## Which of the crystals that contain niobium has the effective hole mass we want

The goal is to find, among 10 crystals that contain niobium, one with an effective hole mass of 0.51 mₑ to within 0.05 mₑ. We compute the effective hole mass candidate by candidate, using WC in FLEUR. Just so it's clear where the structures come from, they had been relaxed with PBEsol beforehand, not with the method used for these values.

Here is the minimum direct gap for every candidate, taken from earlier calculations:

| candidate | structure | minimum direct gap (eV) |
|---|---|---|
| NbCu3Te3Se | R3m | 1.4 |
| NbAu3Se4 | P-43m | 0.9 |
| TaNbN2 | Imm2 | 0.6 |
| ScNbO4 | Cmmm | 2.2 |
| NbAu3Te3Se | R3m | 1.2 |
| NbAg3Se4 | P-43m | 1.8 |
| KNbO2 | P6_3/mmc | 1.5 |
| LuNbO4 | P-4m2 | 2.0 |
| NbCoSi | half-Heusler | 1.1 |
| NbCu3Se4 | P-43m | 1.8 |

Here is what guides the choice: among crystals that contain niobium, a larger minimum direct gap mostly goes with a larger effective hole mass, going by earlier results.

The search opens with ScNbO4, with an effective hole mass of 2.07 mₑ. That is too high, so a crystal with a smaller minimum direct gap comes next: NbAu3Se4, with a minimum direct gap of 0.9 eV. It gives 0.40 mₑ. Drawing a straight line through these two points, the target falls near a minimum direct gap of 1.0 eV. Closest among the remaining crystals is NbCoSi (1.1 eV), which gives 0.54 mₑ. So the search is over, since this crystal is the one being looked for.